### ZnS (P6_3mc): finding the strain along [0001] under uniaxial stress that gives the wanted band gap

At which strain along [0001] under uniaxial stress does the band gap of ZnS (P6_3mc) come to 2.423 eV, within 0.010 eV? We run r2SCAN calculations in the unnamed plane-wave code to find out. At present the workflow accepts just the settings 0, +1.5, +3 and +4.5 %.

The first result is 2.721 eV, at 0 %. At the outermost setting the first run gives a value that is too high. The remaining candidates all lie on one side, and the next run, with +1.5 %, gives 2.637 eV.

A straight line through the last two runs reaches the target at about +5.3 %. The nearest available setting is +4.5 %, and it gives 2.426 eV. The result matches 2.423 eV within the tolerance, and the search stops after three runs.